We want the biaxial strain in the (0001) plane at which AuPd (R-3m) has a density of 15.691 g/cm³. A tolerance of 0.020 g/cm³ is allowed. The runs use EAM in LAMMPS. The setting is limited to a fixed set. It can take 0, +0.8, +1.6 and +2.4 %, and nothing in between.

The first run is at 0 %. It gives 15.899 g/cm³.

So far the value is too high. Physics helps here: stretching a crystal usually lowers its density. The next run therefore uses +0.8 % and gives 15.790 g/cm³.

A straight line through the last two runs reaches the target at about +1.53 %. The nearest available setting is +1.6 %. It gives 15.681 g/cm³.

The tolerance is met, and no further run is needed.

Below are all the runs from above. They appear in the order in which they were made.

```
strain (%)	density (g/cm³)
0	15.899
0.8	15.790
1.6	15.681
```